Finding the biaxial strain in the (001) plane that gives Ga3AlAs4 (P-4m2) a chosen band gap

For Ga3AlAs4 (P-4m2), I searched for the biaxial strain in the (001) plane that gives a band gap of 0.59 eV within 0.02 eV, using calculations with PBEsol in the unnamed plane-wave code. I could only run the calculations at -1, 0, +1 and +2 %.

I began with a run at 0 %, which gave 0.74 eV.

The value was above the target, but with only one run I did not know in which direction to change the setting. I therefore tried +2 % next and got 0.46 eV.

A straight line through the last two runs reaches the target at about +1.1 %. The nearest setting I could use was +1 %, and it gave 0.60 eV.

Because this result is within the tolerance of the target, I did not need any further runs.